Screening crystals that contain nickel by bulk modulus

We calculate the bulk modulus of 12 crystals that contain nickel one by one with PET-OMat-S in UPET 0.3.1 until one reaches 92.2 GPa within 4.0 GPa.

For each candidate, the volume per atom is already known from earlier calculations:

\begin{tabular}{lr}
\hline
candidate & volume per atom (Å³) \\
\hline
Ni3Cu (Cu3Au type) & 10.97 \\
NiPtTe2 (P-3m1) & 20.36 \\
Ni7IrSi4 (P-3m1) & 11.29 \\
Al3NiRu (I4mm) & 13.32 \\
Fe2Ni (Cmcm) & 11.45 \\
Fe2NiPt (Cmmm) & 12.72 \\
MnFe4Ni3Pd2 (P4mm) & 12.35 \\
FeNi2 (P-6m2) & 11.07 \\
CoNiCu2 (Imm2) & 11.28 \\
NiCu4AgBi2 (Pm) & 16.84 \\
Al2Ni7Ge2 (P-6m2) & 12.34 \\
CoNi2Ge6 (I4/mmm) & 15.36 \\
\hline
\end{tabular}

The choice follows a trend from earlier results for crystals that contain nickel: where the volume per atom is larger, the bulk modulus is mostly lower.

For CoNiCu2, the first candidate, we get 170.6 GPa.

The result is too high, so we move to a crystal with a larger volume per atom: NiCu4AgBi2, with 16.84 Å³. It gives 90.6 GPa.

With this result the crystal matches 92.2 GPa, and the search stops after two runs.